A target ionisation energy among films with (11-20) faces

This search looks for a crystal with an ionisation energy of 3.48 eV, within 0.09 eV, among 12 films with (11-20) faces. The ionisation energy is calculated with PBE in SIESTA 5.4.2, one candidate at a time. r2SCAN was used for an earlier relaxation of the crystal structures.

For each candidate, the band gap is already known from earlier calculations. The table shows these values.

\begin{tabular}{lrrr}
\hline
candidate & crystal structure & film & band gap (eV) \\
\hline
Na2PtC2(11-20) & P-3m1 & 9.1 Å & 0.199 \\
KYS2(11-20) & R-3m & 6.1 Å & 1.712 \\
NaLuS2(11-20) & R-3m & 7.7 Å & 2.510 \\
AlGa2Sb2As(11-20) & P3m1 & 6.4 Å & 0.223 \\
LaY3O6(11-20) & P3m1 & 7.4 Å & 3.211 \\
ScAlO3(11-20) & R-3 & 10.0 Å & 3.504 \\
AlInP2(11-20) & R3m & 9.9 Å & 1.105 \\
BaCd2P2(11-20) & P-3m1 & 6.7 Å & 0.625 \\
Rb2PdC2(11-20) & P-3m1 & 10.7 Å & 1.514 \\
InP(11-20) & wurtzite & 8.4 Å & 1.655 \\
Zn5Te4Se(11-20) & R3m & 4.2 Å & 2.814 \\
SnPbSe2(11-20) & R-3m & 17.3 Å & 0.622 \\
\hline
\end{tabular}

Earlier results for films with (11-20) faces show that those with a larger band gap mostly have a higher ionisation energy. This guides the choice of candidates.

1. The search begins with Na2PtC2(11-20), which gives an ionisation energy of 3.16 eV.
2. The value is too low. BaCd2P2(11-20) is calculated next, because its band gap of 0.625 eV is larger. The result is 3.48 eV.

The sought crystal has been found. No further candidates are checked.